Finding the thickness of a film with (10-10) faces that gives TaSiC2 (P6_3mc) a set surface energy

Question: at which thickness of a film with (10-10) faces does the surface energy of TaSiC2 (P6_3mc) reach 1.726 J/m², within 0.010 J/m²? Answered with PET-OMat-S calculations in UPET 0.3.1. The available settings are 5.5, 8.3, 11.1 and 13.9 Å, and no runs can be made at other values.

Initial setting 11.1 Å gives 1.519 J/m². This is too low, but one point gives no direction. Trying 13.9 Å, which gives 1.494 J/m². The step went the wrong way, so the next run is at 8.3 Å. Result: 1.604 J/m². The last step moved toward the target but fell short, so 5.5 Å is next. It gives 1.728 J/m². This is within the tolerance, so the search ends.

The full set of runs follows, in order of execution.

| thickness (Å) | surface energy (J/m²) |
|---|---|
| 11.1 | 1.519 |
| 13.9 | 1.494 |
| 8.3 | 1.604 |
| 5.5 | 1.728 |